The question here is what share of Hf replaced by Sn brings the volume per atom of Hf3GeO8 (P-4m2) to 26.9 Å³, to within 0.1 Å³. Calculations with PBEsol in VASP answer it. Calculations were possible at 0, 33.3, 66.7 and 100 %, and at no other settings.

Run 1 at 33.3 % comes out at 27.1 Å³. That's too high, and one run doesn't show which way to go, so the next is at 100 %. It gives 26.6 Å³. Drawing a straight line through the last two results puts the target near 60 %. I ran the nearest setting, 66.7 %, and got 26.9 Å³. This one is inside the tolerance, and the search ends with three runs.